Search for BiSbTeSe2 (R3m): at what biaxial strain in the (0001) plane is the density equal to 7.11 g/cm³, within 0.01 g/cm³? Each run is an LDA calculation in CP2K 2026.2. Runs are available only at -1.2, 0, +1.2 and +2.4 %.

Run 1 at 0 % gives 7.27 g/cm³.

The value so far is too high. Since stretching a crystal usually lowers its density, the next setting is +1.2 %. It gives 7.19 g/cm³.

A linear estimate from the last two runs puts the target at about +2.4 %. The next run is at +2.4 %, the nearest setting. Result: 7.11 g/cm³.

That is close enough to 7.11 g/cm³. Search done after three runs.

The runs above are collected in the following table, oldest first.

| strain (%) | density (g/cm³) |
|---|---|
| 0 | 7.27 |
| 1.2 | 7.19 |
| 2.4 | 7.11 |